**Tuning the density of LiCoO2 (R-3m) by pressure**

At what pressure does the density of LiCoO2 (R-3m) reach 5.58 g/cm³, within 0.02 g/cm³? Calculations with PBEsol in VASP were used to find out. Calculations are available only at the following settings: 0, 5, 10 and 15 GPa.

The search begins at 10 GPa, which gives 5.45 g/cm³.

The value so far is too low. Since pressure raises the density, the next setting to try is 15 GPa, which gives 5.58 g/cm³.

The search is finished: the result lies within the tolerance, reached in two runs.